# Finding the pressure that gives BaPbH6 (R-3m) the wanted density

The density of BaPbH6 (R-3m) depends on the pressure. Target: 7.18 g/cm³, tolerance 0.08 g/cm³. Each run is a WC calculation in SIESTA. Runs are possible at 0, 4, 8, 12 and 16 GPa only.

At 0 GPa, the first calculation gives 5.57 g/cm³. Current result: too low. From physics, pressure raises the density. So the search moves to 4 GPa. Result: 6.11 g/cm³. A linear estimate puts the target near 11.9 GPa. The run at 12 GPa, the nearest available, gives 6.91 g/cm³. By a straight line through the last two results, the target lies at about 14.7 GPa. Closest setting: 16 GPa. It gives 7.23 g/cm³. This falls within the tolerance, and the search is done.